Using GPAW with PBE, we search for the pressure at which the band gap of ZnCO3 (R-3c) equals 3.729 eV within 0.010 eV. Calculations are possible at 0, 2.5, 5 and 10 GPa, but not at any setting in between.

We start at 0 GPa, which gives 3.597 eV.

At the extreme setting the value is too low. With no setting further out to try, the search has to continue on the opposite side, and 5 GPa is the next candidate. Its result is 3.732 eV. The target of 3.729 eV is met within the tolerance, and the search ends here.